## Searching crystals of space group P3m1 for a wanted transverse speed of sound

Question: which of 11 crystals of space group P3m1 reaches a transverse speed of sound of 2.83 km/s, to within 0.09 km/s? Candidates are run one after another with optB88-vdW in CP2K.

For each candidate, the mean atomic mass is already available:

```
candidate  mean atomic mass (u)
HgSiBiN                  112.92
ZnSiN2                    30.37
Al3BAs2P2                 37.94
InAlN2                    42.45
Al2PN                     24.74
AlGaInSb3                 96.13
AlInSbAs                  84.62
HgSiPN                    68.41
TaVMo                    109.28
ZrHfCN                    73.93
Zn3HgSeS3                 71.49
```

Earlier results for crystals of space group P3m1 show that those with a higher mean atomic mass mostly have a lower transverse speed of sound. This helps decide which candidate to try next. We start with HgSiPN, which gives 2.51 km/s. Since that is too low, we pick Al3BAs2P2, whose mean atomic mass is lower at 37.94 u. Its result is 3.98 km/s. Since that is too high, we pick InAlN2, whose mean atomic mass is higher at 42.45 u. Its result is 3.78 km/s. We stopped here without finding a suitable crystal. Judging by the data collected and the rule that guided the choices, a mean atomic mass from 42.45 u to 68.41 u is what's needed. None of the candidates not yet computed sits in that window. The best we got was 2.51 km/s, for HgSiPN.